## The band gap of KAg2PS4 (I-42m) as a function of share of P replaced by Nb

The search concerns KAg2PS4 (I-42m) and asks which share of P replaced by Nb brings its band gap to 1.24 eV, within 0.02 eV. The answer is obtained from PBE calculations in VASP 6.6.1. Calculations are available only at 0, 33.3, 66.7 and 100 %.

Starting at 100 %, the calculation gives 0.91 eV.

A value that is too low at the very edge of the range leaves only one direction open. Accordingly, 66.7 % is tried next, with a result of 1.04 eV.

On a linear estimate from the last two points, the target would be met at about 15 %. A run at 0 %, the nearest setting available, gives 1.24 eV.

This satisfies the tolerance. The search therefore ends, having required three runs in total.